# Searching crystals of space group I-4m2 for a given elastic constant C13

The question is which of 13 crystals of space group I-4m2 has an elastic constant C13 of 60 GPa, within 4 GPa. The elastic constant C13 is calculated for one candidate at a time with PET-OMAD-S in UPET 0.3.1.

The table below lists the mean nearest-neighbour distance of each candidate, as known from earlier calculations.

| candidate | mean nearest-neighbour distance (Å) |
|---|---|
| In2BSb2P | 2.45 |
| Zn4CdS5 | 2.34 |
| MgCd2Te2S | 2.67 |
| Al3As2N | 2.21 |
| Hg3Te2S | 2.70 |
| MgHg2Te3 | 2.80 |
| Si5Ge | 2.36 |
| Cd3Te2S | 2.68 |
| AlIn6As7 | 2.60 |
| Ta3WSi4C8 | 1.95 |
| Zn3Te2S | 2.50 |
| NbAl2Ru | 2.73 |
| Al3As2P | 2.42 |

Among crystals of space group I-4m2, the earlier results show a trend: a larger mean nearest-neighbour distance mostly comes with a lower elastic constant C13. This tells us where to look. Starting with Ta3WSi4C8, the calculated elastic constant C13 is 166 GPa. Since the result is too high, I moved to a crystal with a larger mean nearest-neighbour distance, namely AlIn6As7 (2.60 Å), which gives 44 GPa. From a straight line through the two most recent results, the target should sit at a mean nearest-neighbour distance of about 2.51 Å. The best match left is Zn3Te2S at 2.50 Å, giving 43 GPa. For Zn3Te2S the result moved away from the target, which shows that the mean nearest-neighbour distance alone is not a reliable guide. Since the result is too low, I moved to a crystal with a smaller mean nearest-neighbour distance, namely Al3As2P (2.42 Å), which gives 55 GPa. A linear estimate based on the last two results points to a mean nearest-neighbour distance of around 2.39 Å. I took Si5Ge, whose mean nearest-neighbour distance of 2.36 Å is closest, and got 61 GPa. With this result the crystal counts as a match for 60 GPa, and no further candidates need to be checked.